Ba2CdTeS6 (I4/m): density controlled by pressure

Question: at which pressure does the density of Ba2CdTeS6 (I4/m) reach 4.824 g/cm³, within 0.020 g/cm³? Calculations with PBEsol in GPAW 26.7.0 answer it. Runs are possible only at the following settings: 0, 1.5, 3 and 4.5 GPa.

First run: 0 GPa, giving 4.575 g/cm³. 1.5 GPa is chosen next, because the value is too low and pressure raises the density. It gives 4.713 g/cm³.

Drawing a straight line through the last two results puts the target near 2.7 GPa. The run at 3 GPa, the nearest setting, gives 4.833 g/cm³. This matches the target of 4.824 g/cm³ within the tolerance, so the search ends after three runs.